At which thickness of a film with (001) faces does the mean nearest-neighbour distance of CO2 (P4_12_12) come to 1.340 Å, to within 0.003 Å? This question is addressed through r2SCAN+D3(BJ) calculations carried out in the unnamed code. Runs are possible at 4.2, 8.5, 12.7 and 16.9 Å and at no other settings.

The initial run was made at 8.5 Å and produced 1.324 Å. The result lies below the target. Since one run alone does not indicate the direction of change, a further calculation was performed at 12.7 Å. It gave 1.338 Å. The search is therefore complete, having required two runs in total.